The search concerns In2CuAuTe4 (I-4) and asks which share of In replaced by Al brings its volume per atom to 31.59 Å³, within 0.20 Å³. The answer is obtained from PET-OMat-S calculations in UPET. Calculations are available only at 0, 25, 50, 75 and 100 %.

The search begins at 50 %, where the result is 31.09 Å³. Since the result falls short of the target and the direction of the dependence is not yet known, a further run follows at 75 %. The result there is 30.22 Å³. A straight line through the two most recent results suggests the target near 36 %. The closest available setting is at 25 %, and there the value is 31.93 Å³. Between the neighbouring settings 25 % and 50 % the result passes through 31.59 Å³, but neither setting gives a value within the tolerance. The closest result, 31.93 Å³, belongs to 25 %. A linear estimate places the target at about 35 %.